Tuning the mean nearest-neighbour distance of La2Mg17 (P6_3/mmc) by biaxial strain in the (11-20) plane

Using UPET 0.3.1 with PET-MAD-S 1.6, I determine at which biaxial strain in the (11-20) plane the mean nearest-neighbour distance of La2Mg17 (P6_3/mmc) is 3.0105 Å, to within 0.0040 Å. The set of settings I can compute is fixed to -3, -2, -1 and 0 %, and no other setting can be checked.

The first run, at -3 %, gives 2.9798 Å.

So far the value is too low. It is known that stretching a crystal usually moves its atoms apart. I therefore choose -1 % as the next setting and obtain 3.0228 Å.

The linear estimate from the last two runs is about -1.6 %. The closest setting is -2 %. It gives 3.0011 Å.

I stop here with no setting inside the tolerance. The results for the adjacent settings -2 % and -1 % lie on either side of 3.0105 Å. Of these, -2 % comes closer, at 3.0011 Å. Interpolating linearly between them, I would expect the target at about -1.6 %.